### Crystals of space group I-4m2: selection by mean nearest-neighbour distance

Which of 10 crystals of space group I-4m2 has a mean nearest-neighbour distance of 2.39 Å, within 0.03 Å? The mean nearest-neighbour distance is calculated with PW91 in SIESTA 5.4.2, one candidate at a time. Known values of the mean atomic mass for the candidates are as follows.

| candidate | mean atomic mass (u) |
|---|---|
| CdHg4Te5 | 155.28 |
| GeSb2Te4 | 118.08 |
| Al3P2N | 26.15 |
| Al3Sb2As | 66.56 |
| GeBiSbTe4 | 130.54 |
| Al3Sb2N | 56.41 |
| ZnCd2S3 | 64.40 |
| Si9Ge | 32.54 |
| GeSb2S4 | 63.48 |
| Al3Sb2P | 59.24 |

The choice is guided by earlier results for crystals of space group I-4m2: in these, a higher mean atomic mass mostly accompanies a larger mean nearest-neighbour distance. First, Al3P2N is calculated, giving 2.19 Å. This is too low, so a crystal with a higher mean atomic mass is taken next: Al3Sb2P, whose mean atomic mass is 59.24 u. It gives 2.58 Å. The last two results, joined by a straight line, point to a mean atomic mass near 43.12 u. The closest remaining candidate, Si9Ge (32.54 u), gives 2.39 Å. The crystal therefore meets the requirement, and the search stops after three runs.